We look for a mean nearest-neighbour distance of 2.462 Å, within 0.010 Å, among 15 crystals of space group I-42d. The mean nearest-neighbour distance is calculated with N12 in VASP 6.6.1, one candidate at a time.

The table below gives the known mean atomic mass of each candidate.

```
candidate  mean atomic mass (u)
MgGeSb2                   85.11
LiGaSe2                   58.65
AlAuS2                    72.02
AlAuTe2                  119.79
ZnSnP2                    61.51
AlInP2                    50.94
Hg2SeS                   128.05
AlAgS2                    49.74
InCuSe2                   84.08
Zn2SeS                    60.45
AgGaS2                    60.43
ZnGeAs2                   71.96
Mg2SeS                    39.91
MgHgTe2                  120.02
CuInS2                    60.62
```

Among crystals of space group I-42d, a higher mean atomic mass mostly goes with a larger mean nearest-neighbour distance, according to earlier results. That helps us pick the next candidate.

First up is AlAuTe2, with a mean nearest-neighbour distance of 2.651 Å.

We are above the target. So we look for a lower mean atomic mass. MgGeSb2, at 85.11 u, gives 2.683 Å.

MgGeSb2 moved us away from the target. The mean atomic mass alone does not decide the result. The search continues. We are above the target. So we look for a lower mean atomic mass. AlAgS2, at 49.74 u, gives 2.311 Å.

The linear estimate from the last two results is a mean atomic mass of about 64.10 u. ZnSnP2, at 61.51 u, is the nearest one left. Its result is 2.399 Å.

Using a straight line through the last two results, we aim for a mean atomic mass near 69.94 u. The best match left is ZnGeAs2, at 71.96 u. It gives 2.437 Å.

Draw a straight line through the last two results. It reaches the target near a mean atomic mass of 78.84 u. The closest remaining candidate is InCuSe2 (84.08 u), and it gives 2.466 Å.

So the search ends here, after six runs. This is the crystal we wanted.